### Determination of the biaxial strain in the (001) plane at which Ca2H2BrCl (P4mm) reaches a target band gap

The question is at which biaxial strain in the (001) plane the band gap of Ca2H2BrCl (P4mm) equals 3.90 eV, to within 0.01 eV. It is answered by PBE+D3(BJ) calculations carried out in VASP 6.6.1. Runs are available only at the following settings: -3, -2, -1 and 0 %.

First run: setting 0 %, result 3.99 eV.

The initial run, at the outermost available setting, gave a value that is too high. One side of the range is left. -2 % is tried next and yields 3.94 eV.

Assuming a linear dependence between the last two runs gives -3.6 %. The closest setting available, -3 %, yields 3.90 eV.

This meets the target within the tolerance, which concludes the search.